### Searching films with (001) faces for a target work function

Calculations with SIESTA 5.4.2 at the PBE level are applied to 11 films with (001) faces, one at a time, to find a crystal whose work function is 4.254 eV within 0.100 eV.

Previous calculations have established the mean nearest-neighbour distance for each candidate, and the table that follows gathers these results.

\begin{tabular}{lrrr}
\hline
candidate & crystal structure & film & mean nearest-neighbour distance (Å) \\
\hline
Na(001) & Pm-3n & 4.1 Å & 3.2939 \\
VNi2(001) & Immm & 7.5 Å & 2.4876 \\
TiSi2(001) & Cmcm & 3.6 Å & 2.4792 \\
PdF2(001) & rutile & 6.9 Å & 2.0385 \\
CoNi2CuPt(001) & – & 12 Å, Pt at the surface & 2.4545 \\
Ta2NbGe6(001) & C222 & 13.6 Å & 2.6276 \\
Al4Ni3Ge2(001) & – & 12 Å, Ge at the surface & 2.5695 \\
CoCu2(001) & I4/mmm & 11.0 Å & 2.4939 \\
BaSi(001) & Cmcm & 8.3 Å & 2.9041 \\
VO2(001) & P4\_2/mnm & 4.3 Å & 1.8137 \\
Zn3AlPt2(001) & – & 7 Å, Al at the surface & 2.5151 \\
\hline
\end{tabular}

The choice of candidates was guided by earlier results for films with (001) faces, in which a larger mean nearest-neighbour distance is mostly accompanied by a smaller work function. The search starts with VNi2(001), for which the calculation gives 4.514 eV. Too high a result leads next to Al4Ni3Ge2(001), whose mean nearest-neighbour distance of 2.5695 Å is larger, and the calculation gives 4.699 eV. Against expectation, Al4Ni3Ge2(001) takes the search further from the target, showing that the mean nearest-neighbour distance does not account for everything. As the result exceeds the target, the search turns to a crystal with a larger mean nearest-neighbour distance, namely Ta2NbGe6(001) (2.6276 Å), and obtains 4.291 eV. The crystal thus satisfies the requirement, and the search concluded after three runs.